### Matching a wanted maximum zone-centre phonon frequency without LO shift within crystals of space group C222

We have 9 crystals of space group C222 and want one whose maximum zone-centre phonon frequency without LO shift is 851.17 cm⁻¹, give or take 30.00 cm⁻¹. The maximum zone-centre phonon frequency without LO shift is calculated with r2SCAN in the unnamed code, one candidate at a time. From previous calculations we know the volume per atom for every candidate. Here they are:

```json
[
  {"candidate": "V2Zn5Al", "volume per atom (Å³)": 14.59},
  {"candidate": "ZrHfSi2O8", "volume per atom (Å³)": 11.31},
  {"candidate": "Hf2TiO6", "volume per atom (Å³)": 22.82},
  {"candidate": "TiC2O6", "volume per atom (Å³)": 11.28},
  {"candidate": "Ga2InP3", "volume per atom (Å³)": 21.99},
  {"candidate": "HfSn3O8", "volume per atom (Å³)": 13.75},
  {"candidate": "Al5InSb6", "volume per atom (Å³)": 30.32},
  {"candidate": "HfSi3O8", "volume per atom (Å³)": 9.83},
  {"candidate": "V2Zn5In", "volume per atom (Å³)": 15.58}
]
```

For crystals of space group C222, past results suggest that a lower maximum zone-centre phonon frequency without LO shift usually comes with a larger volume per atom. We pick candidates with that in mind. Starting with Ga2InP3, we get a maximum zone-centre phonon frequency without LO shift of 375.19 cm⁻¹. Too low. Going to a smaller volume per atom, we tried HfSn3O8 (13.75 Å³) and got 781.42 cm⁻¹. A linear estimate from the last two results points to a volume per atom near 12.34 Å³. The nearest remaining candidate is ZrHfSi2O8 (11.31 Å³), which gives 904.65 cm⁻¹. We are stopping the search at this point. Based on what we have computed and on the rule we followed, the wanted volume per atom lies somewhere between 11.31 Å³ and 13.75 Å³. None of the candidates still untried sits in that interval. For the record, ZrHfSi2O8's value of 904.65 cm⁻¹ was the closest we got.